# Screening crystals that contain beryllium for a required effective hole mass

The task is to find which of 12 crystals that contain beryllium has an effective hole mass of 3.68 mₑ, within 0.03 mₑ. The effective hole mass is computed with PBEsol in GPAW 26.7.0, one candidate at a time. Structural relaxation was done separately, with r2SCAN, ahead of the calculations reported here.

Previous calculations provide the minimum direct gap for every candidate:

```
candidate	minimum direct gap (eV)
Be2GeSnAs4 (I-4)	0.938
BeAg2SnS4 (I-4)	0.897
ZnBe2H6 (C222)	5.415
BeAl2C2 (P-3m1)	2.972
Zn3BeS4 (P3m1)	2.477
Be2SiSnP4 (I-4)	1.228
Zn2BeSeS2 (P3m1)	1.875
Zn2BeS3 (P3m1)	2.667
Li2BeSnS4 (I-4)	2.497
ZnBe2F6 (C222)	5.989
BePb2SeS2 (P3m1)	1.186
Sc2BeP2S (P-6m2)	1.067
```

We rely on a trend seen earlier for crystals that contain beryllium: where the minimum direct gap is larger, the effective hole mass is mostly larger as well. This helps decide which candidate comes next. Starting with Sc2BeP2S, we obtain 0.38 mₑ. The result falls short, so we pick ZnBe2F6, with a larger minimum direct gap of 5.989 eV. Its result is 3.67 mₑ. This is close enough to the target, and the search among the candidates ends here after two runs.